Here we go through 10 crystals of space group P3m1 that contain germanium, calculating the band gap of one at a time with HSE06@PBE in GPAW, until one reaches 0.856 eV within 0.200 eV. We took the structures as relaxed with PBEsol and did not relax them again. Each candidate's mean atomic mass is available in advance, as listed below.

| candidate | mean atomic mass (u) |
|---|---|
| RbKGeF6 | 35 |
| Hf2SiGeO8 | 49 |
| MgGeO2 | 32 |
| Si3GeO8 | 24 |
| Hf2Ge3SnO9 | 56 |
| Mg4GeSnO8 | 30 |
| Si15Ge | 31 |
| Mg3ZnSiGeO8 | 26 |
| BaGaGeH | 70 |
| SiGe3 | 61 |

The choice is guided by a trend seen in earlier results for crystals of space group P3m1 that contain germanium: a higher mean atomic mass mostly means a smaller band gap.

1. For Hf2Ge3SnO9, the first candidate, the band gap is 4.084 eV.
2. Too high, so we pick a higher mean atomic mass. For BaGaGeH, with 70 u, we get 0.600 eV.
3. This is too low, so we go to a crystal with a lower mean atomic mass: SiGe3, whose mean atomic mass is 61 u. It gives 0.826 eV.

So this is the crystal that matches the target of 0.856 eV, and the search ends.